Here is how I found the biaxial strain in the (11-20) plane at which Si2PbC3 (P6_3mc) has a strain normal to the plane of −0.55 %, to within 0.10 %. All runs were done with PBEsol in VASP. Runs are possible only at -3, -1.5, +1.5 and +3 %, so that is the set of settings to choose from.

The first run, at +3 %, gave −1.08 %. Since the value was too low and a crystal that is stretched in a plane usually gets thinner across it, the sensible next step was +1.5 %. It gave −0.60 %. Since this lies within the tolerance, the search was complete after two runs.